To find which of 11 crystals of three elements has a minimum direct gap of 2.9 eV within 0.1 eV, I calculated the minimum direct gap for one candidate at a time with HSE06@PBE in GPAW. Before these calculations, the structures had been relaxed with a different method, rev-vdW-DF2. The table below gives the known mean atomic mass of each candidate.

| candidate | structure | mean atomic mass (u) |
|---|---|---|
| AlBN2 | C2/m | 16 |
| AlGa2N3 | Cmcm | 35 |
| Zn2PbTe3 | P3m1 | 120 |
| SnIBr | P3m1 | 109 |
| ZnSnTe2 | R3m | 110 |
| SnPbBr4 | C2/m | 108 |
| MgSiF6 | P4/mmm | 21 |
| CdZnS2 | P-6m2 | 60 |
| GePbO2 | Cmc2_1 | 78 |
| Mo4Te3Se5 | Pm | 97 |
| HfCdCl6 | R-3m | 63 |

A rule of thumb from earlier work on crystals of three elements: where the mean atomic mass is higher, the minimum direct gap is mostly smaller. This guides the choice here.

1. First up is CdZnS2, with a minimum direct gap of 2.1 eV.
2. That is too low, so the next candidate should have a lower mean atomic mass: AlGa2N3, with 35 u. It gives 2.9 eV.

So this crystal is the one, found after two runs.